Control of density in NbFeSb (half-Heusler) by share of Sb replaced by As

At which share of Sb replaced by As does the density of NbFeSb (half-Heusler) come to 8.22 g/cm³, within 0.03 g/cm³? Calculations with revTPSS, performed in VASP 6.6.1, are used to answer this. Only the following settings can be evaluated: 0, 25, 50, 75 and 100 %.

At 50 %, the initial run gives 8.47 g/cm³. The result lies above the target. To establish the direction, a second run is carried out at 0 %, which yields 8.73 g/cm³. The linear estimate based on the last two runs is approximately 98 %. The closest setting that can be used is 100 %, and it yields 8.20 g/cm³. This meets the tolerance, and the search is complete after three runs.